Calculations in LAMMPS 22 Jul 2025 with MEAM are used here. They should find the pressure at which Al3Pt2 (P-3m1) reaches a mean nearest-neighbour distance of 2.50 Å, within 0.01 Å. The choice of settings is fixed. Calculations can be done at 0, 4, 8, 12 and 16 GPa, and at no other values.

The search begins at 0 GPa, with a result of 2.58 Å.

We know that pressure usually brings the atoms closer together. The current value is too high. This points to 4 GPa as the next setting. The result is 2.56 Å.

The linear estimate from the last two runs is 16.0 GPa. Nearest to that is 16 GPa, which gives 2.50 Å.

That is close enough to 2.50 Å. The search stops after three runs.